For Li4NF (I4_1/a), the biaxial strain in the (001) plane is varied until the band gap comes to 2.137 eV, within 0.020 eV. The calculations use PBEsol in FLEUR. The choice of setting is restricted to -2.4, -1.2, 0, +1.2 and +2.4 %.

At 0 %, the result is 2.223 eV.

The value is too high, and a single point gives no direction. A second run at -2.4 % gives 2.404 eV.

A straight line through the last two runs reaches the target at about +1.1 %. The nearest available setting is +1.2 %, which gives 2.136 eV.

This matches the target within tolerance. Three runs in total.